### The minimum direct gap of crystals of three elements: locating a target value

Among 12 crystals of three elements, one is to be found whose minimum direct gap equals 1.124 eV within a tolerance of 0.100 eV. The candidates are calculated one after another, with revPBE in GPAW 26.7.0. Prior to these calculations, each crystal structure was relaxed with PBE.

The mean atomic mass of each candidate is already known and is listed below.

```
candidate         structure  mean atomic mass (u)
Sr2ZrO4              I4/mmm                  47.2
PbTiO3     cubic perovskite                  60.6
Sb4Te5Se               C2/m                 120.4
HfTiS4                P-4m2                  59.1
Al4As3P                Pmm2                  45.5
MgSiO3                 C2/c                  20.1
Si4GeSn                Imm2                  50.6
Cd2SnO4                Imma                  58.2
PbTiO3               P4/mbm                  60.6
Be3CdO4               I-42m                  25.4
Sc2BiN3                Immm                  56.8
Si7SnC8                  Pm                  25.7
```

For crystals of three elements, earlier results indicate that the minimum direct gap is mostly smaller where the mean atomic mass is higher. This trend is used in choosing the next candidate.

Al4As3P is calculated first. The result is 1.524 eV.

A value above the target calls for a crystal with a higher mean atomic mass. The choice falls on Sc2BiN3 (56.8 u), which yields 1.141 eV.

This meets the target: Sc2BiN3 gives 1.141 eV.